The task is to find, among 11 crystals that contain selenium, one with an effective hole mass of 0.511 mₑ, within 0.030 mₑ. Candidates are calculated one by one with LDA in GPAW 26.7.0. The crystal structures were relaxed beforehand with a different method, rVV10. Earlier calculations give the minimum direct gap of each candidate:

| candidate | structure | minimum direct gap (eV) |
|---|---|---|
| Ge3SnSe2S2 | Pm | 1.07 |
| Ge4Te2SeS | Pm | 0.67 |
| GeSnSeS | Pm | 0.79 |
| Sn4TeSeS2 | Pm | 0.69 |
| PtSn2Se3S3 | Cm | 0.83 |
| WMo3Se8 | P-6m2 | 1.19 |
| Mo2SeS3 | P3m1 | 1.14 |
| W2SeS3 | P3m1 | 1.27 |
| Mo4Te3Se4S | Pm | 0.76 |
| Pb4TeSeS2 | Pm | 0.41 |
| Sn3Se2S4 | P-3m1 | 0.72 |

Earlier results for crystals that contain selenium show a trend. Those with a larger minimum direct gap mostly have a larger effective hole mass. This guides the choice.

First candidate: Sn4TeSeS2, giving 0.709 mₑ.

The last result is too high. So a crystal with a smaller minimum direct gap is next: Pb4TeSeS2, with 0.41 eV. It gives 0.214 mₑ.

A straight line through the last two results puts the target at a minimum direct gap of about 0.58 eV. Of the candidates left, Ge4Te2SeS comes nearest, at 0.67 eV. It gives 0.520 mₑ.

This is the crystal that was sought.